## Finding the strain along [0001] under uniaxial stress at which Ni2Ge (P6_3/mmc) reaches a target mean nearest-neighbour distance

The aim is the strain along [0001] under uniaxial stress that brings the mean nearest-neighbour distance of Ni2Ge (P6_3/mmc) to 2.371 Å, within 0.001 Å. Calculations with PBEsol in VASP answer this. Runs exist for 0, +1, +2 and +3 % and for no other setting.

A first run at 0 % gives 2.365 Å.

Because stretching a crystal usually moves its atoms apart, a value that is too low calls for +1 %. This gives 2.370 Å.

This lies within tolerance, so the search stops after two runs.